# On the biaxial strain in the (0001) plane required for a given minimum direct gap of Si3Sn (P3m1)

I searched for the biaxial strain in the (0001) plane that gives Si3Sn (P3m1) a minimum direct gap of 0.79 eV, accepting a deviation of 0.02 eV. All runs used LAK with VASP 6.6.1. Calculations can only be run at the following settings: -2, -1, 0, +1 and +2 %.

At 0 %, the calculation gives 0.60 eV. The value is below the target. Since one point does not indicate the direction, I tried -2 % next, which gave 0.84 eV. The results at -2 % and 0 % are on either side of the target. A run at -1 %, in between, gave 0.72 eV. Neither -2 % nor -1 % gives a result within the tolerance, although the target of 0.79 eV lies between their results and the two are neighbouring settings. The search therefore ends with no match. The better of the two is -2 %, at 0.84 eV, and a straight line between the results would meet the target near -1.6 %.